Problem: find the share of Se replaced by S for which the band gap of Bi2TeSe2 (R-3m) is 1.06 eV, within 0.02 eV. Method: calculations with OFR2, carried out in VASP 6.6.1. The crystal structures were relaxed beforehand with r2SCAN+D3(BJ). Keep in mind that the crystal can be computed at 0, 25, 50, 75 and 100 % only.

A first run is made at 25 %, and it gives 0.95 eV.

This is too low, and a single run does not show which way to go, so a second run is made at 50 %. It gives 1.06 eV.

This meets the target of 1.06 eV within the tolerance, and the search ends.